This search seeks the share of Mo replaced by W for which MoS2 (single layer) has an ionisation energy of 5.891 eV, with a tolerance of 0.010 eV. Each run is a PBEsol calculation performed in SIESTA 5.4.2. Calculations are available only at the following settings: 0, 25, 50, 75 and 100 %.

The initial setting is 75 %. This gives 5.815 eV. The value is too low. Since one run alone does not indicate the direction, a further calculation is performed at 100 %. It yields 5.763 eV. A straight line through the last two results reaches the target at about 38 %. The nearest available setting, 50 %, gives 5.865 eV. Although the change was in the right direction, the target was not reached. Continuing to 0 % yields 5.962 eV. The last two results, joined by a straight line, point to about 37 %. Calculation at the nearest available setting, 25 %, returns 5.915 eV. Although 5.891 eV lies between the results for 25 % and 50 %, which are adjacent among the available settings, neither result falls within the tolerance. Of the two, 25 % comes closest, with 5.915 eV. Interpolating linearly gives an estimate of about 37 %.